## Tuning the lattice parameter c of In3TeSeS (Cm) by pressure

At which pressure does the lattice parameter c of In3TeSeS (Cm) come to 9.673 Å, to within 0.040 Å? Calculations with r2SCAN+D3(BJ) in VASP are used to find out. Settings other than 0, 1.5, 3 and 4.5 GPa cannot be run.

At 3 GPa, the calculated value is 9.485 Å. The current result is too low. Since pressure usually shortens the lattice parameters, the next run uses 1.5 GPa, on the side this indicates. It gives 9.689 Å. The result is within the tolerance, so no further runs are needed. Total: two runs.